## Finding the share of Te replaced by S that gives MgTe (wurtzite) a chosen density

Calculations with LAK in VASP 6.6.1 are used to find out at which share of Te replaced by S the density of MgTe (wurtzite) equals 2.29 g/cm³, within 0.10 g/cm³. Only the following settings are available for runs: 0, 25, 50, 75 and 100 %.

The run at 75 % comes first and gives 2.63 g/cm³. The value is above the target. With only one run we do not yet know the direction, so we try 100 % and obtain 2.07 g/cm³. No setting meets the target of 2.29 g/cm³. Its value lies between the results for the neighbouring settings 75 % and 100 %, but both miss the tolerance. The nearer one is 100 %, which gives 2.07 g/cm³. Interpolating linearly between them, the target would be reached at about 90 %.